Question: which of the 8 crystals of two elements has a density of 5.36 g/cm³, within 0.20 g/cm³? The density is calculated with PBE+D4 in VASP 6.6.1, one candidate at a time.

Already available for all candidates is the mean atomic mass:

```json
[
  {"candidate": "GaAs (zinc blende)", "mean atomic mass (u)": 72.3},
  {"candidate": "ScRu3 (Cu3Au type)", "mean atomic mass (u)": 87.0},
  {"candidate": "Ta2S (P4/mmm)", "mean atomic mass (u)": 131.3},
  {"candidate": "Y2Mo (P6/mmm)", "mean atomic mass (u)": 91.3},
  {"candidate": "PbF2 (fluorite)", "mean atomic mass (u)": 81.7},
  {"candidate": "MoS2 (R3m)", "mean atomic mass (u)": 53.4},
  {"candidate": "PbO2 (fluorite)", "mean atomic mass (u)": 79.7},
  {"candidate": "Cu2O (Pn-3m)", "mean atomic mass (u)": 47.7}
]
```

Earlier results for crystals of two elements show that those with a higher mean atomic mass mostly have a higher density. This guides the choice among the candidates.

Starting with MoS2, the density comes out as 5.10 g/cm³. The result falls short of the target. Next: GaAs, whose mean atomic mass is higher (72.3 u). Result: 5.28 g/cm³. This crystal is the one sought, and the search ends.